# Screening crystals that contain copper for a target shear modulus

The target is a shear modulus of 58 GPa, within 2 GPa. There are 13 crystals that contain copper to choose from. Each is calculated in turn with EAM in LAMMPS. The mean nearest-neighbour distance of every candidate is known from earlier calculations. We list them below.

```
candidate	mean nearest-neighbour distance (Å)
Co2Ni2Cu (Immm)	2.489
CoNiCuPd (Pmm2)	2.542
Al6CuAg (P4/mmm)	2.800
Co2CuAg (R3m)	2.538
Co5Cu3 (P-6m2)	2.511
NiCu (P4/mmm)	2.515
CoNi2Cu3 (Pmmm)	2.495
CoCu3 (Pmmm)	2.523
Ti7CoCu8 (Pmm2)	2.592
Al3CuPt (P3m1)	2.534
Co2Cu2Ag (C2/m)	2.574
Co2Cu (CdI2 type)	2.503
Fe5Cu3 (R-3m)	2.559
```

Earlier results for crystals that contain copper show a trend. Those with a larger mean nearest-neighbour distance mostly have a lower shear modulus. We use this to guide the choice.

1. The search begins with CoCu3. Its shear modulus is 55 GPa.
2. This is under the target. Next is Co5Cu3, with a smaller mean nearest-neighbour distance of 2.511 Å. The result is 58 GPa.

This crystal meets the target. The search took two runs.